The density of VSnS4 (Cmmm) depends on the pressure. We look for the pressure at which it equals 3.92 g/cm³, within 0.01 g/cm³. All runs use PET-OMat-S in UPET 0.3.1. Only the settings 0, 0.5, 1, 1.5 and 2 GPa are available for the calculations.

We begin at 0.5 GPa. The result is 3.95 g/cm³.

Physics helps here: pressure raises the density. The current value is too high. So we move to 0 GPa. Its result is 3.92 g/cm³. That is close enough to 3.92 g/cm³. No further run is needed.